We look for a crystal with an effective hole mass of 0.546 mₑ, within 0.040 mₑ. There are 10 crystals of space group P-3m1 to choose from. Each candidate is calculated on its own, with r2SCAN+rVV10 in VASP. We did not relax the structures with the same method. The relaxation was done before, with PBE+D3(BJ).

The table below shows the minimum direct gap for each candidate. These values come from earlier calculations.

| candidate | minimum direct gap (eV) |
|---|---|
| Mg4H2O5 | 5.2 |
| HfSnS4 | 1.9 |
| ZrHf3Se8 | 0.7 |
| Zr2Hf2SnS10 | 1.8 |
| HfZnAl2O6 | 1.5 |
| ZrSn4Se10 | 1.0 |
| HfSnSe4 | 1.3 |
| GaInSeS | 1.0 |
| PtSnS4 | 1.5 |
| Mo2Se3S | 1.5 |

Earlier results for crystals of space group P-3m1 show a pattern. Those with a larger minimum direct gap mostly have a larger effective hole mass. This guides our choice.

The first candidate is GaInSeS. The calculation gives 0.281 mₑ.

This is too low. So we pick a crystal with a larger minimum direct gap: Zr2Hf2SnS10, with 1.8 eV. It gives 0.710 mₑ.

The result is too high, so we go to a smaller minimum direct gap. The next candidate is HfSnSe4 (minimum direct gap 1.3 eV). We get 0.524 mₑ.

This value is close enough to 0.546 mₑ. We have found our crystal.